Among 8 crystals that contain chlorine, one with a band gap of 3.496 eV, within 0.200 eV, is sought. The band gap is calculated for one candidate at a time at the PBEsol+D3(BJ) level with VASP.

The mean atomic mass of each candidate, known beforehand, is listed below.

```
candidate,mean atomic mass (u)
MgCl2 (CdI2 type),31.7
KCdCClO3 (P-6m2),35.3
NaCl (rock salt),29.2
Cs2Pb2Br3Cl3 (R-3m),102.6
MgCl2 (P6_3/mmc),31.7
ZnCdAsCl (R3m),72.0
LaBi2ClO4 (P4/mmm),82.0
CdCl2 (R-3m),61.1
```

For crystals that contain chlorine, it is known from earlier results that the band gap is mostly smaller where the mean atomic mass is higher. This relation is applied when candidates are chosen. A value of 5.473 eV is obtained for MgCl2 (CdI2 type), the first candidate. The value exceeds the target, so a candidate with a higher mean atomic mass is chosen. For CdCl2 (61.1 u), 3.390 eV is obtained. This crystal is therefore the one sought, and the search was ended after two runs.